Search among crystals of space group P-42_1m for a given volume per atom

Aim: to find which of 15 crystals of space group P-42_1m has a volume per atom of 14.4 Å³, within 0.3 Å³. The volume per atom is calculated with PBE in the unnamed plane-wave code, one candidate at a time. Already available for all candidates is the mean atomic mass, tabulated below.

```
candidate   mean atomic mass (u)
SnSiO4                        35
AlGaSeO6                      30
Y2Si3N4O3                     31
IrWO4                         73
PbBrCl                       108
GeSnO4                        43
WMoO4                         57
TiWO4                         49
La2Si3N4O3                    39
Lu2Si3N4O3                    45
Ti2Sn3O10                     41
Cu3Se2                        70
Sc2Si3N4O3                    23
WO3                           58
AlGaWO6                       42
```

Earlier work on crystals of space group P-42_1m shows that a higher mean atomic mass is mostly found together with a larger volume per atom, and this is used to direct the search. First to be calculated is Ti2Sn3O10, with 11.8 Å³. Below target. Next: TiWO4, higher mean atomic mass (49 u). Result: 11.1 Å³. Deviation from the rule for TiWO4: result further from target. The mean atomic mass is not all that counts. Search continued. Since the value lies below the target, WO3 is chosen for its higher mean atomic mass of 58 u. Its result is 14.3 Å³. This crystal meets the target of 14.4 Å³, which concludes the search after three runs.